This search goes through 10 crystals that contain silicon to find a maximum zone-centre phonon frequency without LO shift of 389.46 cm⁻¹, within 20.00 cm⁻¹. We calculate the maximum zone-centre phonon frequency without LO shift with r2SCAN in the unnamed code for one crystal at a time. We start from the mean atomic mass of each candidate, which the table gives:

<table>
<tr><th>candidate</th><th>mean atomic mass (u)</th></tr>
<tr><td>Si5Sn (P3m1)</td><td>43</td></tr>
<tr><td>Y2Si2O7 (P2_1/m)</td><td>31</td></tr>
<tr><td>TiSiO4 (I-4m2)</td><td>23</td></tr>
<tr><td>Si2GeN4 (P1)</td><td>26</td></tr>
<tr><td>Si11Sn (P3m1)</td><td>36</td></tr>
<tr><td>MoSi2 (I4/mmm)</td><td>51</td></tr>
<tr><td>HfSiO4 (I4_1/amd)</td><td>45</td></tr>
<tr><td>SiO2 (Pbca)</td><td>20</td></tr>
<tr><td>CdAgAuSiS4 (I-4)</td><td>72</td></tr>
<tr><td>SiPbAs2 (I-42d)</td><td>96</td></tr>
</table>

Earlier results for crystals that contain silicon guide the search. In these crystals, the maximum zone-centre phonon frequency without LO shift is mostly lower when the mean atomic mass is higher.

We begin with CdAgAuSiS4 and obtain 494.18 cm⁻¹. The result lies above the target. We therefore turn to SiPbAs2, whose mean atomic mass of 96 u is higher, and obtain 398.01 cm⁻¹. So the search ends here, with the crystal it looks for.